At which biaxial strain in the (010) plane does the band gap of ScTaPb2O6 (Amm2) reach 2.916 eV, within 0.005 eV? PBE calculations in CP2K 2026.2 are used to find out. The geometries come from a prior relaxation with PBEsol. Runs are available only at 0, +1.2, +2.4 and +3.6 %.

Run 1 at 0 %: 2.809 eV. The starting run, at the edge of the range, returned a value below the target. This leaves settings on a single side. The run with +1.2 % follows and yields 2.848 eV.

A straight line through the last two runs reaches the target at about +3.3 %. The nearest available setting, +3.6 %, gives 2.913 eV. The search is complete after three runs, since this value is within the tolerance.